Selecting a crystal by electron affinity among single layers

We seek, among 15 single layers, one whose electron affinity is 5.00 eV within 0.07 eV, calculating the electron affinity of one candidate at a time with optB86b-vdW in VASP. The geometries used here come from a relaxation with PBE.

Earlier calculations give the following values of band gap for the candidates.

| candidate | band gap (eV) |
|---|---|
| SnPS3 | 1.60 |
| HfTiS4 | 0.46 |
| WS2 | 1.82 |
| MoS2 | 1.68 |
| WMo3S8 | 1.69 |
| CoCl2 | 0.23 |
| BiSbTeSe2 | 0.82 |
| InS | 1.66 |
| SiPS3 | 1.50 |
| WMoS4 | 1.72 |
| GaS | 2.29 |
| BiSbSe3 | 0.64 |
| Bi2TeSe2 | 1.07 |
| PbPS3 | 2.05 |
| Hf3SeS5 | 1.06 |

Among single layers, a larger band gap has mostly gone with a smaller electron affinity in earlier results. The choice of candidate follows this trend.

For BiSbSe3, the first candidate, the electron affinity is 5.25 eV.

Since the last result is too high, the next candidate has a larger band gap: BiSbTeSe2, at 0.82 eV, giving 5.00 eV.

This crystal is the one sought, and the search ends.